This section searches 13 crystals that contain indium for a volume per atom of 13.3 Å³, within 0.5 Å³. Calculations are done individually with UPET, using PET-OMat-S.

Candidates and their known mean atomic masses:

```
candidate           mean atomic mass (u)
MnInNiIr (F-43m)                  105.17
Ga3In4AsP6 (Cm)                    66.37
InCuSe2 (R-3m)                     84.08
In3BAs4 (Pm)                       81.87
Y2ScGa2InN6 (Cm)                   46.76
InFeBi2O6 (R3)                     68.46
In5Au6Bi (R32)                    163.74
Ga2InBN4 (P3m1)                    40.14
AlIn3N4 (R3m)                      53.43
InCuO2 (P4mm)                      52.59
Mg2In3Ag3 (P-6m2)                  89.58
InNi3 (Cu3Au type)                 72.72
Al4InSb5 (Cm)                      83.15
```

For crystals that contain indium, earlier results indicate that a higher mean atomic mass mostly goes with a larger volume per atom. The next candidate is chosen on this basis.

Starting with InFeBi2O6, the result is 13.9 Å³. The result exceeds the target. The next candidate has a lower mean atomic mass: Ga3In4AsP6 (66.37 u), which gives 24.4 Å³. Contrary to expectation, Ga3In4AsP6 lies further from the target. Factors other than the mean atomic mass evidently matter, and the search goes on. Since the value is above the target, Ga2InBN4 is chosen next for its lower mean atomic mass of 40.14 u. It yields 11.3 Å³. Fitting a straight line to the last two points, the target corresponds to a mean atomic mass near 44.14 u. Y2ScGa2InN6, at 46.76 u, is the nearest candidate left and yields 12.5 Å³. Too low. Moving to a higher mean atomic mass, the next run is InCuO2 (mean atomic mass 52.59 u), with a result of 13.4 Å³. The result matches the target, which identifies this crystal as the one sought and ends the search.